**Search among films with (110) faces for a given ionisation energy**

Goal: an ionisation energy of 4.8 eV, within 0.1 eV, among 12 films with (110) faces. One candidate per run, calculated with PBEsol in the unnamed plane-wave code. Earlier calculations give the band gap of each candidate:

```
candidate      crystal structure                     film  band gap (eV)
AlGa2Sb3(110)             C222_1                    5.8 Å           0.36
AlGa2N3(110)                   –  10 Å, Al at the surface           1.77
Pb7Se2S5(110)               C2/m                    8.2 Å           1.01
Ba3ZnN2O(110)             P4/mmm                    5.7 Å           0.70
PbSe(110)              rock salt                    8.7 Å           1.02
MgHgTe2(110)               I-42d                   13.7 Å           1.28
KF(110)                rock salt                   15.0 Å           4.82
CsCl(110)              CsCl type                    5.8 Å           4.46
CdS(110)             zinc blende                   10.3 Å           1.55
ZnBeTe2(110)               I-42d                    6.2 Å           1.33
GaN(110)             zinc blende                    6.4 Å           1.65
AgCl(110)              rock salt                    9.6 Å           0.79
```

Among films with (110) faces, earlier results show that a larger band gap mostly goes with a higher ionisation energy. This guides the choice of candidates.

The first candidate is GaN(110), with an ionisation energy of 5.9 eV. This is too high, so the next candidate has a smaller band gap: AlGa2Sb3(110), with 0.36 eV. It gives 4.5 eV. A straight line through the last two results puts the target at a band gap of about 0.64 eV. Of the remaining candidates, Ba3ZnN2O(110) comes nearest (0.70 eV) and gives 2.1 eV. The result for Ba3ZnN2O(110) moved away from the target, against the rule of thumb, so band gap is not all that counts. The search continues. To raise the result, CdS(110) is tried, with a larger band gap of 1.55 eV. It gives 6.0 eV. Linear estimate: band gap of about 1.29 eV. Nearest remaining candidate: MgHgTe2(110) (1.28 eV), giving 5.4 eV. The linear estimate from the last two results is a band gap of about 1.01 eV. The closest candidate left is Pb7Se2S5(110), at 1.01 eV, which gives 4.7 eV. The crystal therefore meets the target 4.8 eV, which completes the search.